Finding the biaxial strain in the (001) plane that gives TiHClO (Pmm2) a chosen mean nearest-neighbour distance

The aim here is to find the biaxial strain in the (001) plane at which the mean nearest-neighbour distance of TiHClO (Pmm2) reaches 1.6475 Å, to within 0.0006 Å. This was done with calculations using PBEsol in VASP 6.6.1. It should be said that runs could only be carried out at -1.6, -0.8, 0, +0.8 and +1.6 %, and no intermediate settings were considered.

Starting at 0 % gives a value of 1.6423 Å. It is known that stretching a crystal usually moves its atoms apart. As the result up to this point was too low, this pointed towards +0.8 %, which gave 1.6447 Å. A straight line through the last two runs reaches the target at about +1.73 %. The nearest available setting is +1.6 %, which gives 1.6472 Å. This is within the tolerance, so the search ended here.